Among 13 crystals of three elements, the aim was to find one with a Debye temperature of 602 K within 20 K. The Debye temperature was calculated for one candidate at a time with revPBE in SIESTA. Earlier calculations had given the volume per atom of every candidate. These values are collected in the following table.

```
candidate                  volume per atom (Å³)
LiBiO3 (R-3)                               13.8
Zr4HfN5 (I4/m)                             12.3
Al3As2P (P3m1)                             23.1
YIn2N3 (P-3m1)                             14.0
BaTaO3 (cubic perovskite)                  14.2
TiTaC2 (P4/mmm)                            10.9
CaPbO2 (Pmma)                              17.0
YAlN2 (P3m1)                               14.7
CdPbTe2 (R-3m)                             33.1
ScGaO3 (R32)                               11.3
CaAg2O2 (C2/c)                             19.2
YSc2N3 (P-3m1)                             12.8
TiNbC2 (P4/mmm)                            10.9
```

Among crystals of three elements, earlier results showed that the Debye temperature was mostly lower where the volume per atom was larger, and candidates were chosen accordingly.

The first candidate was LiBiO3, for which the Debye temperature came out as 249 K.

As the last result was too low, the search moved to a smaller volume per atom and took TiTaC2 (10.9 Å³), giving 700 K.

From the last two results, a straight line indicated a volume per atom of about 11.5 Å³. Of the crystals not yet calculated, ScGaO3 (11.3 Å³) was closest and gave 587 K.

This value agreed with the target of 602 K within the tolerance, and the crystal was taken as the one sought.